Which of 11 crystals that contain sulfur has a band gap of 2.538 eV, to within 0.090 eV? To answer this, the band gap is calculated candidate by candidate with HSE06@PBE, using GPAW 26.7.0. The structures used here were not relaxed in the present calculations but had previously been relaxed with LDA.

The table below gives the known mean atomic mass of all candidates.

```
candidate            mean atomic mass (u)
MgZn2S3 (Imm2)                      41.87
SnS2 (I-42d)                        60.94
ZrHfS4 (P-4m2)                      66.33
Zn2GeS4 (I-42m)                     47.38
Zn5Hg3S8 (Pm)                       74.07
Mg8Te2Se3S3 (P3m1)                  48.92
Na4SeSO8 (F222)                     23.64
CsHgSbSe2S (Cmc2_1)                107.54
NaNbAg2S4 (I-42m)                   57.48
MgSnSeS (R3m)                       63.51
NaAg2PS4 (I-42m)                    49.74
```

In earlier results for crystals that contain sulfur, those with a higher mean atomic mass have mostly shown a smaller band gap, and the selection of candidates relies on this.

We begin with MgZn2S3, and the calculation gives 3.842 eV. This is too high, so the next candidate should have a higher mean atomic mass. We choose SnS2, whose mean atomic mass is 60.94 u, and obtain 2.580 eV. Since the value falls inside the tolerance, the search ends here with this crystal as the one sought.